Goal: find the pressure at which the lattice parameter a of CaIrS2O (Cmcm) reaches 3.613 Å, within 0.003 Å. We run PBE calculations in VASP 6.6.1. The only settings we can calculate are 0, 2.5, 5, 7.5 and 10 GPa.

Starting point 0 GPa. Result: 3.631 Å. The current value is too high. Because pressure usually shortens the lattice parameters, the search continues with 2.5 GPa and gets 3.614 Å. This meets the target of 3.613 Å, so no further runs are needed.